We determine the share of Cu replaced by Ag at which the formation energy of CuSbS2 (Pnma) reaches -0.308 eV/atom within 0.004 eV/atom, using r2SCAN calculations in VASP. Runs are available at 0, 25, 50, 75 and 100 % and at no intermediate values.

Starting from 0 %, the result is -0.329 eV/atom. Here the first setting, taken from one end of the range, gave too low a result. Consequently, the search moves to 25 %, which gives -0.306 eV/atom. This value is within the tolerance, and the search stops here after two runs.